In this example we wanted to know at which share of Ga replaced by In the lattice parameter a of Ga2O3 (R-3c) reached 5.0240 Å, within 0.0300 Å. We answered this with MACE-MPA-0+D3(BJ) calculations in MACE. We restricted ourselves to 0, 25, 50, 75 and 100 %, because no calculations could be carried out at any other setting.

Our first run was at 75 %. It gave 5.4106 Å. The value was above the target, but a single run did not show the direction to move in. We tried 100 % next and got 5.5355 Å. That step took us away from the target. We went the other way, to 50 %, and got 5.2854 Å. The direction was right and the step too small. A run further on, at 0 %, gave 5.0165 Å. That result fell within the tolerance of the target, and we ended the search after four runs.